The target is an effective electron mass of 1.62 mₑ, with a tolerance of 0.10 mₑ. There are 13 crystals that contain chromium to choose from. We calculate them one at a time, with PBEsol in GPAW. The next table shows one known value per candidate. It is the band gap, taken from earlier calculations.

```
candidate,band gap (eV)
K3NaCr2O8 (P-3m1),3.0
CrAgMoBiO8 (I-4),1.2
CrF2 (P2_1/c),0.7
KCrAs2S7 (C2),0.4
MgCr2O4 (spinel),0.8
Mg2CrWO8 (Amm2),2.6
MnCrCdO4 (C2/c),0.6
NaCrS2 (R-3m),0.9
LiCrSeS (Cm),0.8
Mg2CrMoO8 (Amm2),2.6
NaCrSe2 (R-3m),0.7
CrSeO4 (C2/c),0.5
MnCr2O4 (I4_1md),1.1
```

Earlier work on crystals that contain chromium gives us a hint. If the band gap is larger, the effective electron mass is mostly larger as well. We follow this hint when choosing.

Our first choice is NaCrSe2. For it we obtain 0.37 mₑ. The target is higher than this. We move to a crystal with a larger band gap. That is CrAgMoBiO8, at 1.2 eV. The result is 1.65 mₑ. That is a match. The crystal meets the target of 1.62 mₑ, and the search ends after two runs.